## Determination of the biaxial strain in the (100) plane at which SiGe (Imm2) attains a specified mean nearest-neighbour distance

The task is to find the biaxial strain in the (100) plane at which SiGe (Imm2) has a mean nearest-neighbour distance of 2.355 Å, to within 0.002 Å. The answer is sought through PBEsol calculations in GPAW. Only the settings -2.25, -1.5, -0.75 and 0 % may be used for the runs.

Starting at -0.75 %, one obtains 2.367 Å. The value so far is too high. Since stretching a crystal usually moves its atoms apart, the next setting is -1.5 %, which gives 2.356 Å. This falls within the tolerance of the target, so the search ends.